**Search among crystals that contain hafnium for a target maximum zone-centre phonon frequency without LO shift**

The task is to find, among 9 crystals that contain hafnium, one with a maximum zone-centre phonon frequency without LO shift of 534.80 cm⁻¹ within 30.00 cm⁻¹. The maximum zone-centre phonon frequency without LO shift is calculated with PET-OMAD-S in UPET, candidate by candidate. The mean atomic mass of each candidate is already known:

| candidate | mean atomic mass (u) |
|---|---|
| Hf2SiGe (Pmmm) | 114.42 |
| HfTiVN3 (P-3m1) | 53.22 |
| HfCu (CsCl type) | 121.02 |
| HfSiO4 (I4_1/a) | 45.10 |
| HfH2 (I4/mmm) | 60.17 |
| Hf2NbC3 (I4/mmm) | 80.99 |
| HfSiO (P4/nmm) | 74.19 |
| Zr2HfWC4 (Cm) | 74.10 |
| Hf3Ta2 (P3m1) | 179.47 |

Earlier results for crystals that contain hafnium show that those with a higher mean atomic mass mostly have a lower maximum zone-centre phonon frequency without LO shift. This guides the choice.

Starting with HfCu, we obtain a maximum zone-centre phonon frequency without LO shift of 144.04 cm⁻¹.

Since the value is too low, we pick HfSiO, whose mean atomic mass is lower at 74.19 u. The result is 533.50 cm⁻¹.

The target of 534.80 cm⁻¹ is met, and the search ends with this crystal.